## A crystal with a chosen elastic constant C33 among crystals that contain silicon

Which of 12 crystals that contain silicon has an elastic constant C33 of 236.5 GPa, within 8.0 GPa? We calculate the elastic constant C33 for one candidate at a time, using PET-OMat-S in UPET 0.3.1. We already have the mean nearest-neighbour distance for each candidate from earlier calculations. Here they are.

| candidate | mean nearest-neighbour distance (Å) |
|---|---|
| Mn4SiGe3 (R3) | 2.40 |
| LaCoPdSi2 (I-4m2) | 2.58 |
| HgRu2Si (P4/mmm) | 2.61 |
| Si2Ge2PbC5 (R3m) | 1.96 |
| CoMoSi4 (R-3m) | 2.33 |
| Ti2PdSi2 (P4/mbm) | 2.46 |
| V3WSi2C2 (P3m1) | 2.18 |
| Hf2SiSnO8 (I-4m2) | 1.85 |
| NiIrSi2 (P4mm) | 2.37 |
| PdRuSi (P-62m) | 2.42 |
| Mn4Co2SiSn (P-4m2) | 2.48 |
| Si6PbC7 (I-4m2) | 1.93 |

The choice was guided by earlier results for crystals that contain silicon. In that group, those with a larger mean nearest-neighbour distance mostly have a lower elastic constant C33.

First we calculate Ti2PdSi2. It gives 210.1 GPa. That value is too low. We move to a smaller mean nearest-neighbour distance and take NiIrSi2, whose mean nearest-neighbour distance is 2.37 Å. The result is 377.1 GPa. The value is too high, so the next crystal needs a larger mean nearest-neighbour distance. We try PdRuSi (2.42 Å) and get 219.3 GPa. A straight line through the last two results puts the target at a mean nearest-neighbour distance of about 2.41 Å. Of the crystals left, Mn4SiGe3 comes closest, at 2.40 Å. It gives 231.4 GPa. It meets the target within the tolerance. The search needed four runs to find this crystal.